**Finding the strain along [001] under uniaxial stress at which GaAs (zinc blende) reaches the wanted mean nearest-neighbour distance**

The question was what strain along [001] under uniaxial stress brings the mean nearest-neighbour distance of GaAs (zinc blende) to 2.510 Å, give or take 0.001 Å. I searched for the answer with PET-OMat-S in UPET. I can't choose the setting freely. The runs can be done at 0, +1.5, +3 and +4.5 % and at no other values.

My first run, at +3 %, gave 2.504 Å.
The last result was too low, and since stretching a crystal usually moves its atoms apart, +4.5 % was the sensible next setting. That run gave 2.510 Å.
Close enough to the target, so I stopped here.